## Search for the pressure that gives SrZrAl2O6 (R32) a target lattice parameter a

Target: a lattice parameter a of 5.208 Å for SrZrAl2O6 (R32), within 0.005 Å, reached by adjusting the pressure. Each run is a rigid-ion Morse calculation in LAMMPS 22 Jul 2025. No settings other than 0, 4, 8, 12 and 16 GPa are available for runs.

At 4 GPa, the first result is 5.257 Å. So far the result is too high. It is known that pressure usually shortens the lattice parameters. The next setting was therefore 12 GPa, which gave 5.205 Å. The target is reached within the tolerance, and the search is stopped.